# Screening crystals that contain boron for a wanted shear modulus

Among 9 crystals that contain boron, one with a shear modulus of 43 GPa (tolerance 6 GPa) is sought. Each candidate is calculated in turn with PET-OMAD-S in UPET.

Volume per atom for each candidate, from earlier calculations:

```
candidate    structure  volume per atom (Å³)
Sc3SnB           Pm-3m                 19.49
InB3Sb4            R3m                 21.22
In2B2Sb3P         P3m1                 23.07
Al5B2Sb2As5        R3m                 21.44
Ga3BSbP3          Pmm2                 19.40
YCo2B2          I4/mmm                 11.44
Ta2MoB6           R-3m                  8.90
ScTi2B6           R-3m                  8.82
Mg3TiB8         P6/mmm                  9.16
```

Earlier results for crystals that contain boron show that those with a larger volume per atom mostly have a lower shear modulus. This guides the choice.

Sc3SnB comes first and yields 68 GPa. Too high. Next is Al5B2Sb2As5, whose volume per atom is larger (21.44 Å³). Result: 41 GPa. This crystal is therefore the answer, found after two runs.